Exercise: screening crystals that contain tin for a target band gap

Problem: which of 15 crystals that contain tin has a band gap of 2.958 eV, within 0.200 eV? We calculate the band gap one candidate at a time, with HSEsol in VASP. All crystal structures had been optimized with r2SCAN before the calculations. The table below gives the known mean atomic mass of every candidate.

| candidate | mean atomic mass (u) |
|---|---|
| CaSnO3 (R-3) | 41.36 |
| Sn8TeSe7 (C2/m) | 101.88 |
| CaMgSn2O6 (R3) | 39.78 |
| ZnSnP2 (I-42d) | 61.51 |
| Si11Sn5 (Pm) | 56.41 |
| WSnSeS3 (Ima2) | 79.62 |
| Ga2CdSnO6 (P-6m2) | 46.66 |
| CaSn2Sb2 (P-3m1) | 104.20 |
| Si5Sn3 (Cmm2) | 62.07 |
| Sr2TiSnO6 (Fm-3m) | 43.78 |
| BaSnS2 (P2_1/c) | 80.04 |
| SnSb2Te4 (I-4m2) | 124.66 |
| TiGe2SnO6 (Fm-3m) | 40.78 |
| VSn3O8 (Immm) | 44.59 |
| SiGe2Sn (P-4m2) | 73.01 |

Earlier results for crystals that contain tin show a trend. Those with a higher mean atomic mass mostly have a smaller band gap. We use this to guide the choice.

1. We start with CaMgSn2O6. The calculation gives 4.352 eV.
2. This is too high. So we choose a crystal with a higher mean atomic mass: ZnSnP2, with 61.51 u. It gives 1.627 eV.
3. A straight line through the last two results puts the target at a mean atomic mass of about 50.90 u. Of the remaining crystals, Ga2CdSnO6 comes nearest, with 46.66 u. It gives 0.000 eV.
4. With Ga2CdSnO6, the search took a step backwards. The mean atomic mass is evidently not the only influence. We keep searching. We are below the target. We therefore move to a lower mean atomic mass. The candidate TiGe2SnO6 has 40.78 u and gives 3.039 eV.

The tolerance is met. We have found the crystal after four runs.